Which biaxial strain in the (0001) plane brings the strain normal to the plane of TaSe2 (R-3m) to -0.8 %, within 0.1 %? The answer is sought with rev-vdW-DF2 in Quantum ESPRESSO. Calculations are available only at the following settings: -1.6, -0.8, +0.8 and +1.6 %.

The search begins at -0.8 %, with a result of 0.4 %. So far the result is too high. It is known that a crystal that is stretched in a plane usually gets thinner across it. The search therefore continues with +1.6 % and obtains -0.7 %. The search is complete, since the result now meets the target of -0.8 % within the tolerance. It used two runs.